This section searches 12 films that contain cobalt for a net spin moment per atom of 1.0 μB within 0.1 μB. Each candidate is calculated in turn with rVV10 in VASP. The calculations start from crystal structures relaxed with PBEsol.

Previous calculations already determine the density of states near the Fermi level for every candidate, which the table summarises.

| candidate | crystal structure | film | DOS within 0.2 eV of the Fermi level (states/eV per atom) |
|---|---|---|---|
| Ti2CoO3(11-20) | – | 8 Å, Co at the surface | 0.42 |
| CaCo2As2(101) | – | 11 Å, As at the surface | 0.68 |
| Ca3Co6As4P2(101) | – | 11 Å, P at the surface | 0.65 |
| Co4AgPd(110) | – | 7 Å, Ag at the surface | 0.91 |
| AlCo2Cu2(110) | Imm2 | 4.1 Å | 0.77 |
| Cr6Co(111) | – | 11 Å, Co at the surface | 0.88 |
| CoNi2(0001) | P-3m1 | 18.0 Å | 1.24 |
| Co4CuPd(110) | – | 7 Å, Cu at the surface | 0.94 |
| Ca3Co6Sb2As4(101) | – | 11 Å, Sb at the surface | 0.82 |
| ThCo2Si2(100) | I4/mmm | 4.0 Å | 0.58 |
| Co4PdIr(110) | – | 7 Å, Ir at the surface | 1.27 |
| Co2Pd(110) | – | 7 Å, Pd at the surface | 1.09 |

Among films that contain cobalt, a higher density of states near the Fermi level mostly goes with a larger net spin moment per atom, according to earlier results. The search uses this to pick the next candidate.

1. The search starts at Cr6Co(111), whose net spin moment per atom is 0.2 μB.
2. The result is too low. A higher density of states near the Fermi level points to CoNi2(0001), with 1.24 states/eV per atom, and the calculation gives 1.0 μB.

This crystal meets the target of 1.0 μB, and the search stops.